At which biaxial strain in the (110) plane does the density of TbTe (rock salt) reach 8.000 g/cm³, within 0.020 g/cm³? Calculations with PBEsol in VASP answer this. Calculations are available only at the following settings: -2, -1, 0, +1 and +2 %.

We start at 0 % and obtain 8.191 g/cm³. So far the result is too high. It is known that stretching a crystal usually lowers its density. The search therefore continues with +2 % and obtains 8.010 g/cm³. Here the result meets the tolerance, and the search ends.